The question here is at which biaxial strain in its plane the film height of BiSbTe3 (single layer) reaches 7.177 Å, to within 0.010 Å. We answer it with PBEsol calculations in GPAW 26.7.0. Only the settings 0, +0.8, +1.6 and +3.2 % are available for runs.

A first calculation at +1.6 % yields 7.300 Å. This is above the target. With only one point, the direction is not yet clear, so we try +3.2 % next, which gives 7.177 Å. This is within tolerance. The answer is +3.2 %, where the value is 7.177 Å, found after two runs.